# Exercise: adjusting the thickness of a film with (010) faces to set the minimum direct gap of MgGeN2 (Pna2_1)

At what thickness of a film with (010) faces does the minimum direct gap of MgGeN2 (Pna2_1) reach 2.30 eV, to within 0.01 eV? We answer this with calculations using PBE+D3 in SIESTA. Each crystal structure was first relaxed with PBEsol, and the calculations were then performed on the relaxed structures. Calculations are possible at 6.6, 10, 13.3 and 16.6 Å, but not at any setting in between.

The first run, at 10 Å, gives 2.24 eV. This lies below the target, and one point alone does not tell us which way to move. At 16.6 Å we obtain 2.34 eV.

Between 10 Å and 16.6 Å lies the target, so we run at 13.3 Å and get 2.30 eV. This is within the tolerance, so the search stops here.